# Selecting from crystals that contain sulfur on the basis of band gap

Among 12 crystals that contain sulfur, we seek one with a band gap of 2.89 eV to within 0.09 eV, calculating the band gap with GLLB-SC in GPAW for one candidate at a time. Structural relaxation was carried out beforehand at the PBEsol level. The candidates and their known values of the mean atomic mass are given in the following table.

| candidate | structure | mean atomic mass (u) |
|---|---|---|
| Bi2SO2 | I4/mmm | 96.4 |
| Be4Se3S | P-43m | 38.1 |
| MgZnSeS | R3m | 50.2 |
| OsAsS | P2_1/c | 99.1 |
| Cd2HgSeS2 | P3m1 | 94.8 |
| Ba2SO | R-3m | 80.7 |
| SiSnSe2S2 | C2 | 61.5 |
| KBiS2 | R-3m | 78.0 |
| ZrP2S6 | Fdd2 | 38.4 |
| Al2In2SeS3 | Pm | 57.3 |
| Zn6CdHgS8 | P3m1 | 60.1 |
| Mg2HgS3 | P3m1 | 57.6 |

Among crystals that contain sulfur, previous calculations show that a higher mean atomic mass generally accompanies a smaller band gap. The selection is informed by this correlation.

The search starts with MgZnSeS, yielding 3.42 eV.

Since the result lies above the target, the next candidate should have a higher mean atomic mass. The choice is SiSnSe2S2 (61.5 u), giving 2.98 eV.

Agreement with 2.89 eV is achieved within the tolerance, identifying this crystal as the one sought.